The target is a band gap of 5.63 eV for ZrO2 (I4_1/amd), within 0.01 eV, and the setting to find is the strain along [001] under uniaxial stress. The runs used G0W0@PBEsol in VASP. Structure relaxation was done earlier, with PBEsol. Settings other than -2.25, -1.5, -0.75 and 0 % cannot be run.

Starting at 0 % gives 5.74 eV. With the first run at the limit of the range giving a value that was too high, every remaining setting lies on one side of it. Next in line was -1.5 %, which gave 5.66 eV. The linear estimate from the last two runs is about -2.06 %. The closest setting available is -2.25 %, giving 5.63 eV. That is close enough to 5.63 eV, so no further runs are needed.